Finding the share of Hf replaced by Zr that gives Hf3CN2 (P2_1/m) a chosen longitudinal speed of sound

For Hf3CN2 (P2_1/m), a longitudinal speed of sound of 6.58 km/s is targeted, with a tolerance of 0.08 km/s. The share of Hf replaced by Zr is varied, and each setting is calculated with PET-OMat-S in UPET. The calculations are available only at the following settings: 33.3, 50, 83.3 and 100 %.

The search begins at 33.3 %, which gives 6.30 km/s. The first run was made at an extreme setting. Its result was too low. This left only the settings on one side as candidates. The next choice was 83.3 %, which gave 7.32 km/s.

A linear estimate from the last two results points to about 47 %. The run at 50 %, the closest available setting, gives 6.57 km/s. With this result, the target of 6.58 km/s is met within the tolerance. The search is complete.

The table that follows records each run in the sequence in which it was performed.

| share replaced (%) | longitudinal speed of sound (km/s) |
|---|---|
| 33.3 | 6.30 |
| 83.3 | 7.32 |
| 50 | 6.57 |